Our goal is a crystal with a shear modulus of 100.77 GPa, within 3.00 GPa, chosen from 12 crystals that contain aluminium. The calculations use HSE06 in VASP, and we run them for one candidate at a time. The table below lists the mean nearest-neighbour distance of each candidate, known from earlier calculations.

```
candidate            mean nearest-neighbour distance (Å)
Al4SeCN2 (I-42m)                                  1.9942
Mg2Al3GaO8 (R-3m)                                 1.9272
AlCuSe2 (I-42d)                                   2.4112
AlCdAgHgTe4 (I-4)                                 2.7071
Al4CSN2 (I-42m)                                   1.9721
AlN (wurtzite)                                    1.8857
Al2GaAg3S6 (P31m)                                 2.4140
Mg2AlAgSe4 (I-42m)                                2.4739
AlCd2AgSe4 (I-42m)                                2.4983
AlAgTe2 (I-42d)                                   2.6745
Al4GaSb2As3 (I-4m2)                               2.5267
AlAgS2 (P3m1)                                     2.4115
```

Earlier calculations on crystals that contain aluminium show a trend that guides our choice: crystals of this kind with a larger mean nearest-neighbour distance mostly have a lower shear modulus. We start with AlAgS2, whose shear modulus comes out as 34.55 GPa. Since the value is too low, a crystal with a smaller mean nearest-neighbour distance is chosen next. This is Al4CSN2, with 1.9721 Å, and it gives 98.27 GPa. We can stop here: this crystal meets the target of 100.77 GPa.